The aim is to find, among 10 crystals of space group P4/mbm, one whose density equals 3.75 g/cm³ within 0.20 g/cm³. Candidates are calculated one at a time with PBE, using SIESTA.

Below, each candidate is listed with its known mean atomic mass.

```
candidate  mean atomic mass (u)
Li2HCl                     12.6
SrSnO3                     50.9
Rb2HCl                     51.8
RbBF4                      28.7
CsPbI3                    144.2
K2HCl                      28.7
Hf3Si2                    118.3
RbAlF4                     31.4
Sr2HfTiO6                  49.8
Na2HCl                     20.6
```

Earlier results for crystals of space group P4/mbm link a higher mean atomic mass to a higher density in most cases, and the candidates are chosen accordingly.

The calculation begins with Li2HCl and yields 1.47 g/cm³. The value is too low. We therefore turn to Sr2HfTiO6, whose mean atomic mass is higher at 49.8 u, and obtain 6.30 g/cm³. The linear estimate from the last two results places the target near a mean atomic mass of 30.2 u. The closest remaining candidate is RbAlF4, at 31.4 u, which yields 3.65 g/cm³. This crystal meets the target, and no further candidates are examined.